**How the share of S replaced by Se changes the maximum zone-centre vibration frequency of Na3BS3 (C2/c)**

Which share of S replaced by Se gives Na3BS3 (C2/c) a maximum zone-centre vibration frequency of 785 cm⁻¹? We accept any result within 2 cm⁻¹. To find out, we run PET-OMat-S calculations in UPET 0.3.1. Only the following settings can be chosen for a run: 33.3, 66.7, 83.3 and 100 %.

First we try 100 %. We obtain 673 cm⁻¹. A result that is too low at the outermost setting leaves only one direction open. The subsequent run therefore used 66.7 %, for which the value was 784 cm⁻¹. This value lies within the tolerance. The search ends after two runs.